The aim was to find the biaxial strain in the (0001) plane at which the density of ZnGeO3 (R-3) reached 6.181 g/cm³, within 0.020 g/cm³. This was answered with PET-OMat-S calculations in UPET 0.3.1. The set of settings was fixed in advance at -2.4, -1.2, 0, +1.2 and +2.4 %, so runs could be made at these values only.

At 0 %, the first run gave 5.975 g/cm³. The next setting, -2.4 %, was chosen on the side indicated by the fact that stretching a crystal usually lowers its density, as the value so far was too low. It gave 6.167 g/cm³. With this the target was reached within the tolerance. The search took two runs in total.